## Reaching a target volume per atom in B13N2 (R-3m) through the pressure

The question is at which pressure the volume per atom of B13N2 (R-3m) reaches 6.867 Å³, within 0.020 Å³. I answered it with PET-MAD-S 1.6 calculations in UPET 0.3.1. The set of possible settings is fixed: 0, 4, 8 and 16 GPa.

At 0 GPa, the first calculation gives 7.137 Å³. So far the value is too high. The next setting follows from the fact that pressure lowers the volume per atom, which points to 4 GPa. Its result is 6.999 Å³. A linear estimate from the last two points puts the target near 7.8 GPa. The closest setting that can be run is 8 GPa, and it gives 6.880 Å³. The value is acceptably close to 6.867 Å³, so no further runs are needed.